## Crystals of space group Pmm2: locating a crystal by its maximum zone-centre phonon frequency without LO shift

Target: maximum zone-centre phonon frequency without LO shift equal to 807.2 cm⁻¹ within 6.0 cm⁻¹, among 9 crystals of space group Pmm2. Method PET-OMat-S, code UPET, one candidate per run. For reference, here is the mean nearest-neighbour distance of every candidate, taken from earlier calculations:

```
candidate   mean nearest-neighbour distance (Å)
Y2Zn4CoPb4                                 2.88
Mn2Co3Pt3                                  2.53
Ni2Pt2WMo3                                 2.69
TaPb2BiO6                                  2.10
Nb3AlCuMo3                                 2.59
ZrHf3Si4                                   2.71
VNi2Si                                     2.43
MnFeNi5Pd                                  2.51
GaIn3Sb3As                                 2.75
```

In crystals of space group Pmm2, the mean nearest-neighbour distance and maximum zone-centre phonon frequency without LO shift have mostly moved in opposite directions in earlier results: a larger mean nearest-neighbour distance, a lower maximum zone-centre phonon frequency without LO shift. That is used to pick the next candidate. Starting with Ni2Pt2WMo3, the maximum zone-centre phonon frequency without LO shift comes out as 234.2 cm⁻¹. The result is too low. TaPb2BiO6, whose mean nearest-neighbour distance is 2.10 Å and so smaller, gives 810.3 cm⁻¹. Within tolerance: TaPb2BiO6 gives 810.3 cm⁻¹. Total: two runs.